Which of 10 crystals that contain boron has a maximum zone-centre phonon frequency without LO shift of 630.0 cm⁻¹ within 20.0 cm⁻¹? To answer this, the maximum zone-centre phonon frequency without LO shift was calculated candidate by candidate using PBE in GPAW. The candidates and their volumes per atom, as obtained in earlier calculations, are as follows.

<table>
<tr><th>candidate</th><th>structure</th><th>volume per atom (Å³)</th></tr>
<tr><td>MnB2</td><td>P6/mmm</td><td>7.576</td></tr>
<tr><td>MgB2</td><td>P6/mmm</td><td>9.609</td></tr>
<tr><td>BN</td><td>wurtzite</td><td>5.959</td></tr>
<tr><td>InBPN</td><td>R3m</td><td>14.109</td></tr>
<tr><td>AlBSbAs</td><td>Pmm2</td><td>21.139</td></tr>
<tr><td>InBSbAs</td><td>Pmm2</td><td>23.502</td></tr>
<tr><td>AlGaBAs3</td><td>P3m1</td><td>20.481</td></tr>
<tr><td>GaBSbAs</td><td>Pmm2</td><td>21.090</td></tr>
<tr><td>GaBSbAs</td><td>P3m1</td><td>20.228</td></tr>
<tr><td>HfB</td><td>rock salt</td><td>14.202</td></tr>
</table>

For crystals that contain boron, earlier results indicate that the maximum zone-centre phonon frequency without LO shift tends to be lower when the volume per atom is larger. This was used to select the next candidate.

The search starts with GaBSbAs (P3m1), which gives 690.2 cm⁻¹. Since the value exceeds the target, AlBSbAs was taken next because of its larger volume per atom of 21.139 Å³. The result is 542.1 cm⁻¹. Too low. Moving to a smaller volume per atom, the next candidate is AlGaBAs3 (20.481 Å³), which yields 614.2 cm⁻¹. The result matches the target of 630.0 cm⁻¹ within the tolerance, so this is the crystal sought.